Strain along [100] under uniaxial stress needed for a target minimum optical phonon frequency of ZrIn2F6 (C2/m)

For ZrIn2F6 (C2/m), the minimum optical phonon frequency depends on the strain along [100] under uniaxial stress. Runs with r2SCAN in the unnamed code find the strain along [100] under uniaxial stress that gives 32.39 cm⁻¹, within 1.00 cm⁻¹. Only the settings -2, -1, 0, +1 and +2 % can be computed.

The search starts at 0 %. The result is 26.39 cm⁻¹. The value so far is too low. A second run follows at +2 %, to see which way to go. Result: 33.00 cm⁻¹. This matches 32.39 cm⁻¹ within the tolerance. The search stops after two runs. Exactly 32.39 cm⁻¹ lies at about +1.82 %, interpolated between the runs.